Using Quantum ESPRESSO 7.5 with PBE+D3, we search for the thickness of a film with (0001) faces at which the minimum direct gap of BeF2 (P3_121) equals 7.38 eV to within 0.01 eV. The crystal structures used here had been relaxed beforehand with r2SCAN. The settings open to us are limited to 5.3, 7, 8.8 and 10.6 Å, so only these can be considered.

We start with 7 Å and obtain 7.25 eV. The value is below the target. With only one run we cannot yet tell the direction, so we try 10.6 Å next, which gives 7.22 eV. Since the last change went in the wrong direction, we turn to 5.3 Å, on the opposite side. The result is 7.38 eV. This is within the tolerance, so the search ends here.

Let us collect the runs from this section in one table, keeping the order in which they were done.

```json
[
  {"thickness (Å)": 7, "minimum direct gap (eV)": 7.25},
  {"thickness (Å)": 10.6, "minimum direct gap (eV)": 7.22},
  {"thickness (Å)": 5.3, "minimum direct gap (eV)": 7.38}
]
```